**Matching a wanted work function within films that contain platinum**

This search looks among 9 films that contain platinum for one whose work function is 5.12 eV within 0.02 eV, calculating candidates one by one with optB88-vdW in CP2K.

For each candidate, the mean nearest-neighbour distance has already been calculated, and these values are collected in the following table.

```
candidate             crystal structure                     film  mean nearest-neighbour distance (Å)
CoPt2IrSi4(100)                       –   7 Å, Co at the surface                               2.3068
Ni5Pd5Pt2Si5Ge3(100)                  –   8 Å, Pt at the surface                               2.3541
PtW(101)                         P4/mmm                   11.4 Å                               2.7123
Ni3PtSi4(001)                         –  11 Å, Pt at the surface                               2.3002
Al2CuAgPt(001)                        –   9 Å, Pt at the surface                               2.5116
NiPt2IrSi4(100)                       –   7 Å, Ni at the surface                               2.3362
Pd2Pt(110)                            –   8 Å, Pt at the surface                               2.7131
PtIrSi2(100)                          –   7 Å, Ir at the surface                               2.3711
Pt2IrRuSi4(100)                       –   7 Å, Ru at the surface                               2.3708
```

For films that contain platinum, earlier results indicate that the work function is mostly larger where the mean nearest-neighbour distance is larger, and the search made use of this. The search starts with Pd2Pt(110), for which the work function is 5.64 eV. To bring the result down, we choose a crystal with a smaller mean nearest-neighbour distance, PtIrSi2(100) at 2.3711 Å, which gives 5.12 eV. Its value matches the target of 5.12 eV within the tolerance, so this crystal is the one the search was looking for.